The volume per atom of VMo3Te8 (P-6m2) as a function of biaxial strain in the (0001) plane

The aim is to find the biaxial strain in the (0001) plane that brings the volume per atom of VMo3Te8 (P-6m2) to 24.436 Å³, within 0.090 Å³. Each run is a rev-vdW-DF2 calculation in VASP 6.6.1. For reference, the available settings are -3, -1.5, 0, +1.5 and +3 %, and no others.

A first run is made at 0 %. The result is 25.253 Å³.

It is known that stretching a crystal usually gives it more volume. With the current value too high, the next setting to try is −1.5 %, which yields 24.732 Å³.

A linear estimate from the last two runs puts the target near −2.4 %. The closest setting that can be used is −3 %, and it gives 24.263 Å³.

The search ends without a match. The target of 24.436 Å³ lies between the results for −3 % and −1.5 %, two neighbouring settings, but neither is within the tolerance. The closest is −3 %, with 24.263 Å³. A straight line between the two results reaches the target at about −2.4 %.